### Shear strain between [100] and [010] as a means to set the band gap of Ge2SiN4 (Cc)

At which shear strain between [100] and [010] does the band gap of Ge2SiN4 (Cc) reach 2.29 eV, within 0.01 eV? We answer this with PBE calculations in Quantum ESPRESSO 7.5. The accessible settings are restricted to 0, +1.2, +2.4 and +3.6 %.

At 0 %, the result is 2.36 eV.

An end setting was tried first, and its result exceeded the target. Settings on one side are left, so +2.4 % is run next, yielding 2.29 eV.

The target is reached at +2.4 %, with 2.29 eV.